Finding the pressure at which CsO2 (I4/mmm) reaches a given change in volume per atom

The task is to find the pressure at which CsO2 (I4/mmm) has a change in volume per atom of -6.662 %, within 0.300 %. For this, calculations are made with PBE in VASP 6.6.1. Calculations can be run only at the following settings: 0.5, 1, 1.5 and 2 GPa.

The first run is made at 0.5 GPa, and a value of -2.607 % is obtained. The first run was made at an end of the range, and the value obtained was too high. Only the settings on one side therefore remain, so 1.5 GPa is tried next. It gives -6.797 %.

The difference from the target, -6.662 %, is now within the tolerance, so the search can be ended. For exactly -6.662 %, a setting of about 1.468 GPa would be needed, if the runs are interpolated.